Screening crystals that contain germanium by effective electron mass

Among 12 crystals that contain germanium, one with an effective electron mass of 0.461 mₑ, within 0.010 mₑ, was sought. Candidates were calculated one after another with LDA in FLEUR. Before these calculations, the structures were relaxed with rev-vdW-DF2.

The table below records the band gap of each candidate, taken from earlier calculations.

```
candidate          band gap (eV)
Sc2Ge2S5 (P-3m1)           0.860
Y2Ge2Te5 (P-3m1)           0.856
Sc2Ge2Se5 (P-3m1)          0.713
Ge2SeS (Pmn2_1)            0.725
Ge2Sb2S5 (P-3m1)           0.313
GeSnSeS (Pmc2_1)           0.426
CdGe2Br6 (P-3m1)           2.010
GeBiSb3S7 (P3m1)           0.302
Ge3SnSe4 (Pm)              0.533
GeBi2Sb2I2 (R-3m)          0.337
GeI2 (CdI2 type)           1.815
MgGeO2 (P4mm)              1.444
```

The choice of candidates followed a trend seen in earlier results for crystals that contain germanium: where the band gap was larger, the effective electron mass was mostly larger as well.

The first candidate was Ge3SnSe4, with a calculated effective electron mass of 0.215 mₑ.

Below target, so the search moved to a larger band gap: MgGeO2 (1.444 eV) gave 0.782 mₑ.

From the last two points, a straight line gave about 0.928 eV for the band gap at the target. Sc2Ge2S5, with 0.860 eV, was nearest among those left and gave 0.351 mₑ.

Across three runs, the closest result was 0.351 mₑ, obtained for Sc2Ge2S5. The search rule and these results indicated that the wanted crystal should have a band gap between 0.860 eV and 1.444 eV. None of the untried candidates fell between these values, so the search ended without a match.